Using GPAW with r2SCAN, we calculate the minimum direct gap of 12 crystals of two elements, one at a time, until one reaches 2.46 eV within 0.10 eV. We used structures previously relaxed at the LDA level.

The mean atomic mass is already known for each candidate and is listed below.

```
candidate,structure,mean atomic mass (u)
SnO2,I4_1/amd,50.24
MgTe,P6_3/mmc,75.95
Ga2S3,Cc,47.13
K2O,antifluorite,31.40
ZnSe,wurtzite,72.18
InP,wurtzite,72.90
RuSi,P2_13,64.58
Ga2Te3,Cc,104.45
CdSe,zinc blende,95.69
SnS2,I-42d,60.94
K2Se,antifluorite,52.39
InSb,wurtzite,118.29
```

For crystals of two elements, earlier results suggest that the minimum direct gap is mostly smaller where the mean atomic mass is higher, and the search follows this trend.

RuSi comes first, and its minimum direct gap is 0.39 eV. The value is too low, and K2O, having a lower mean atomic mass of 31.40 u, is therefore examined. It gives 3.18 eV. The last two results point, on a straight line, to a mean atomic mass of about 39.96 u. The nearest remaining crystal is Ga2S3, with 47.13 u, giving 2.52 eV. This is the crystal we were after, which completes the search.